Here is how I looked for the strain along [0001] under uniaxial stress that brings the minimum direct gap of Si3Ge3N8 (R3) to 2.794 eV, within 0.010 eV. All runs used PBE in CP2K. For the setting itself, the options are limited to -0.75, 0, +0.75 and +1.5 %.

First I tried +1.5 % and got 2.760 eV. After the first result came back too low at an end of the range, the search could only go one way. +0.75 % was next in line and returned 2.833 eV. Neither of the adjacent settings +0.75 % and +1.5 % gets within the tolerance, although 2.794 eV lies between what they give. The best of them is +1.5 %, with 2.760 eV. By linear interpolation the target would be reached at about +1.15 %, which is not one of the available settings.